**A worked example: the Fermi velocity of InCu2Ag (F-43m) as a function of the pressure**

Suppose we need the Fermi velocity of InCu2Ag (F-43m) to be 12.85 ×10⁵ m/s, to within 0.02 ×10⁵ m/s. At which pressure does that happen? Calculations with LDA in FLEUR can tell us. As a preparation step, all crystal structures were relaxed with r2SCAN. You cannot pick any value you like here. Runs are possible at 0, 2, 4, 6 and 8 GPa, and at no other settings.

As a first run, we take 0 GPa. This gives 12.76 ×10⁵ m/s.

The first run already used a setting at the end of the range, and its value came out too low. That leaves only the settings on one side of it, so the next run uses 2 GPa. It gives 12.84 ×10⁵ m/s.

This result is close enough to the target of 12.85 ×10⁵ m/s, and the search stops here after two runs.